**Which of the crystals of space group P2/m that contain oxygen has the wanted mean nearest-neighbour distance**

We search 14 crystals of space group P2/m that contain oxygen for a mean nearest-neighbour distance of 2.0171 Å, allowing 0.0100 Å. The candidates are calculated one after another with MACE-MPA-0, using MACE.

The following table gives the known mean atomic mass for each candidate.

<table>
<tr><th>candidate</th><th>mean atomic mass (u)</th></tr>
<tr><td>TiNbV2O8</td><td>30.9</td></tr>
<tr><td>Zn2GaAgO4</td><td>46.5</td></tr>
<tr><td>SrLi8CdB4O12</td><td>18.9</td></tr>
<tr><td>ZrHf2TiO8</td><td>52.0</td></tr>
<tr><td>HfSi3O8</td><td>32.6</td></tr>
<tr><td>Hf3TiO8</td><td>59.3</td></tr>
<tr><td>Co2NiPtO4</td><td>54.5</td></tr>
<tr><td>NaLiCo2O4</td><td>26.5</td></tr>
<tr><td>Mg5CuO6</td><td>23.4</td></tr>
<tr><td>Pb4TeSeO2</td><td>133.4</td></tr>
<tr><td>HfCd4SnO8</td><td>62.5</td></tr>
<tr><td>Cd4SiGeO8</td><td>48.5</td></tr>
<tr><td>HfSiGe2O8</td><td>40.0</td></tr>
<tr><td>Li4CoCuO4</td><td>21.4</td></tr>
</table>

Earlier results for crystals of space group P2/m that contain oxygen show that those with a higher mean atomic mass mostly have a larger mean nearest-neighbour distance. This guides the choice. For the first candidate, SrLi8CdB4O12, the calculation gives 1.6552 Å. Since the value is too low, we choose HfCd4SnO8, whose mean atomic mass is higher, at 62.5 u. Its result is 2.1540 Å. A linear estimate based on the last two results points to a mean atomic mass of about 50.5 u. We take ZrHf2TiO8, whose mean atomic mass of 52.0 u is closest among those left, and get 2.0497 Å. The linear estimate from the last two results is a mean atomic mass of about 48.7 u. Of the crystals left, Cd4SiGeO8, at 48.5 u, is nearest, and it gives 2.0058 Å. The search therefore ends without a match. Taken together, the results so far and the rule that guided the search place the mean atomic mass of the wanted crystal between 48.5 u and 52.0 u, yet none of the untried candidates falls in that range. The nearest value came from Cd4SiGeO8, at 2.0058 Å. This conclusion rests on four runs.